Among 8 crystals of space group P-1, one with a volume per atom of 16.54 Å³, within 0.30 Å³, was sought by calculating candidates in sequence with the unnamed plane-wave code and HSE06+D3(BJ). The search draws on the known mean atomic mass of each candidate, given in this table.

| candidate | mean atomic mass (u) |
|---|---|
| H2C6S2I2O | 31 |
| Te2H3C4NO | 31 |
| C4S3N5 | 18 |
| TeH2C6S2I2 | 40 |
| C4S3Br4 | 42 |
| C4S3Cl4 | 26 |
| PTeH2C8F3 | 21 |
| C4S3F4 | 20 |

For crystals of space group P-1, earlier results indicate that the volume per atom is mostly larger where the mean atomic mass is higher. I chose the candidates accordingly.

1. A first calculation for TeH2C6S2I2 gave 19.13 Å³.
2. The value was too high. H2C6S2I2O has a lower mean atomic mass (31 u) and gave 16.63 Å³.

With this result inside the tolerance, this crystal is the one sought, found after two runs.